Among 14 chlorine-doped crystals, the one with a change in volume per atom of 3.4 %, within 0.2 %, was sought. The change in volume per atom was calculated for one candidate at a time at the PBEsol level with VASP.

The distance to the site's neighbours of each candidate, as known from earlier calculations, is listed in the following table.

```
candidate  crystal structure                      defect  mean distance to neighbours (Å)
WSb2O6                   P-1  Cl-doped, cell of 36 atoms                             2.39
BN               zinc blende  Cl-doped, cell of 32 atoms                             1.99
PtIrO4                  Cmmm  Cl-doped, cell of 24 atoms                             2.16
SnSiO4                  P2_1  Cl-doped, cell of 24 atoms                             2.23
Zn2CdTeS2               P3m1  Cl-doped, cell of 36 atoms                             2.73
Sn3TeSe2               P-3m1  Cl-doped, cell of 24 atoms                             3.11
Ba2AgIO6               Fm-3m  Cl-doped, cell of 40 atoms                             1.75
MoB2                  P6/mmm  Cl-doped, cell of 24 atoms                             2.38
K2TaNbO6                Amm2  Cl-doped, cell of 30 atoms                             2.46
Pb4SeS3                Pm-3m  Cl-doped, cell of 32 atoms                             3.03
Zn2CdO3               P6_3mc  Cl-doped, cell of 36 atoms                             2.45
Al3GaO6                   R3  Cl-doped, cell of 40 atoms                             2.27
CdSe             zinc blende  Cl-doped, cell of 32 atoms                             2.79
Zn3Al2S6                  R3  Cl-doped, cell of 33 atoms                             2.39
```

The choice of the next candidate was based on earlier results for chlorine-doped crystals, according to which a larger distance to the site's neighbours is mostly accompanied by a smaller change in volume per atom.

For Cl-doped WSb2O6, the first candidate, the change in volume per atom was calculated as 4.0 %. This result is too high, so a crystal with a larger distance to the site's neighbours was chosen next: Cl-doped K2TaNbO6, whose distance to the site's neighbours is 2.46 Å. It gave 3.5 %. This crystal is therefore the one that was sought, and the search was ended.